The question here is at which biaxial strain in the (001) plane the strain normal to the plane of ScInSe3 (I-4m2) reaches -1.329 %, within 0.100 %. Calculations with PET-OMAD-S in UPET 0.3.1 are used to answer it. Calculations are available only at the following settings: -3, -1.5, +1.5 and +3 %.

The first run, at -3 %, gives 1.346 %.
The value so far is too high. Since a crystal that is stretched in a plane usually gets thinner across it, the next setting to try is -1.5 %, which gives 0.672 %.
A straight line through the last two runs reaches the target at about +3.0 %. The nearest available setting is +3 %, which gives -1.344 %.
This is close enough to -1.329 % to end the search, which took three runs in total.

To summarise the procedure, the runs are set out below in the order in which they were carried out.

\begin{tabular}{lr}
\hline
strain (\%) & normal strain (\%) \\
\hline
-3 & 1.346 \\
-1.5 & 0.672 \\
3 & -1.344 \\
\hline
\end{tabular}